The question is which of 12 crystals that contain oxygen reaches a band gap of 4.545 eV, with a tolerance of 0.100 eV. Candidates are calculated individually with r2SCAN+D3(BJ)-ATM in the unnamed code. The formation energy of each candidate is known from earlier calculations and is listed below.

```
candidate           formation energy (eV/atom)
La2ScInO6 (P2_1/c)                      -3.357
H3C4S2NO (P-1)                          -0.205
LaAlO3 (R-3c)                           -3.666
CeSnO4 (P4/mmm)                         -2.564
Ba2ZrTiO6 (Fm-3m)                       -3.549
Te2H3C4NO (P-1)                         -0.001
CeO2 (fluorite)                         -3.742
Ba2NbGaO6 (P4/mmm)                      -2.945
CeSnO4 (P4/nmm)                         -2.611
SnO2 (fluorite)                         -1.644
H3Se2C4NO (P-1)                         -0.100
ScAlO3 (R-3c)                           -3.524
```

The candidates are crystals that contain oxygen. For such crystals that contain oxygen, earlier results link a higher formation energy with a smaller band gap in most cases. The choice relies on this link.

The first candidate is H3Se2C4NO, with a band gap of 0.871 eV. To bring the value up, ScAlO3 is calculated next, with a lower formation energy of -3.524 eV/atom. It yields 4.521 eV. The result matches the target of 4.545 eV within the tolerance, so this crystal is the one sought.